We search among 11 crystals that contain aluminium for one with a volume per atom of 30.1 Å³ within 0.8 Å³, computing one candidate after the other with LDA in the unnamed plane-wave code. The table below lists the known mean atomic mass of each candidate.

```json
[
  {"candidate": "InAlSb2", "structure": "P-4m2", "mean atomic mass (u)": 96},
  {"candidate": "CaAl2Ge2", "structure": "P-3m1", "mean atomic mass (u)": 48},
  {"candidate": "Al2Cu", "structure": "I4/mcm", "mean atomic mass (u)": 39},
  {"candidate": "AlCu", "structure": "rock salt", "mean atomic mass (u)": 45},
  {"candidate": "ScAl7N8", "structure": "P3m1", "mean atomic mass (u)": 22},
  {"candidate": "Al2InN3", "structure": "Cmc2_1", "mean atomic mass (u)": 35},
  {"candidate": "Al3InSb4", "structure": "Cm", "mean atomic mass (u)": 85},
  {"candidate": "Al3Ru2", "structure": "I4/mmm", "mean atomic mass (u)": 57},
  {"candidate": "Al2SiO5", "structure": "Pnnm", "mean atomic mass (u)": 20},
  {"candidate": "ZnAl2", "structure": "CdI2 type", "mean atomic mass (u)": 40},
  {"candidate": "Ti3Al", "structure": "Fm-3m", "mean atomic mass (u)": 43}
]
```

We let earlier results guide the choice: for crystals that contain aluminium, the volume per atom is mostly larger where the mean atomic mass is higher. Al2Cu comes first. Its volume per atom is 14.0 Å³. The result falls short of the target. Next comes Al3InSb4, whose mean atomic mass is higher at 85 u, and it yields 29.6 Å³. This meets the target 30.1 Å³, so this crystal is the one we look for. The search ends after two runs.